The aim of this search is to find which of 12 crystals that contain strontium has a formation energy of −2.8104 eV/atom, within 0.1000 eV/atom. The formation energy is calculated with MACE-MPA-0 in MACE 0.3.16 for one candidate at a time. The following table collects the volume per atom of every candidate, taken from earlier calculations.

\begin{tabular}{lr}
\hline
candidate & volume per atom (Å³) \\
\hline
Sr2HfRuO6 (I4/m) & 13.268 \\
SrSi2 (I4/mmm) & 28.129 \\
BaSrAlGa7 (Cm) & 22.458 \\
BaSrPb2S4O16 (Pm) & 14.288 \\
SrZrO3 (P4mm) & 14.907 \\
SrCaCd4Sb4 (C2/m) & 30.569 \\
SrTi2SnO6 (I-42m) & 12.285 \\
BaSrIrO4 (I4mm) & 15.111 \\
Sr3SiO (Pm-3m) & 25.706 \\
Sr2NbBiO6 (Amm2) & 24.390 \\
BaSrPI (R3m) & 37.637 \\
SrSnPb (P6\_3/mmc) & 34.572 \\
\hline
\end{tabular}

Among crystals that contain strontium, earlier results show that those with a larger volume per atom mostly also have a higher formation energy. This trend guided the choice of candidates.

Starting with SrSi2, the calculated formation energy is 0.0747 eV/atom.

With the result too high, SrTi2SnO6 is chosen next for its smaller volume per atom of 12.285 Å³. It gives −2.8361 eV/atom.

With this result the search is complete: this crystal is the one that was looked for, and it took two runs to find it.